**Which of the crystals that contain barium has the density of states near the Fermi level we want**

We have 9 crystals that contain barium and want one whose density of states near the Fermi level is 0.8 states/eV per atom, give or take 0.1 states/eV per atom. We calculate the density of states near the Fermi level for one candidate after another with PBE in FLEUR. Before these calculations, we relax the crystal structures with a different method, r2SCAN. We start with what we have, the mean atomic mass of every candidate:

| candidate | mean atomic mass (u) |
|---|---|
| BaTiTe3 (P6_3/mmc) | 113.6 |
| BaAu2S2 (I4/mmm) | 119.1 |
| BaPd2Bi2 (P4/mmm) | 153.6 |
| Ba2N (R-3m) | 96.2 |
| BaLi2 (P6/mmm) | 50.4 |
| BaPt5 (P6/mmm) | 185.5 |
| BaCuRuAs2 (I-4m2) | 90.4 |
| BaHgPb (C2/m) | 181.7 |
| BaPd2As2 (P4/mmm) | 100.0 |

For crystals that contain barium, earlier results tell us something useful: when the mean atomic mass is higher, the density of states near the Fermi level is mostly lower. So we let the mean atomic mass steer the search. The first candidate is BaPt5, which gives 0.6 states/eV per atom. Since we're below the target, we try BaPd2Bi2, with its lower mean atomic mass of 153.6 u. It gives 0.5 states/eV per atom. The rule of thumb fails for BaPd2Bi2, whose result moves away from the target. We note that mean atomic mass isn't all that counts and keep going. Since we're below the target, we try Ba2N, with its lower mean atomic mass of 96.2 u. It gives 0.6 states/eV per atom. That is too low, so we pick a crystal with a lower mean atomic mass: BaLi2, at 50.4 u, which gives 0.8 states/eV per atom. So this is the crystal we are looking for, and we stop after four runs.